The question here is at which pressure the density of Al4CuRh (Cmmm) reaches 5.02 g/cm³, within 0.03 g/cm³. Calculations with SevenNet-0 in SevenNet are used to answer it. Within this work, runs are possible at 0, 5, 10 and 15 GPa and at no other settings.

The first run, at 0 GPa, gives 4.59 g/cm³.

It is known that pressure raises the density. With the present value too low, the next run therefore uses 10 GPa, which yields 5.00 g/cm³. With this value inside the tolerance, the search is complete after two runs.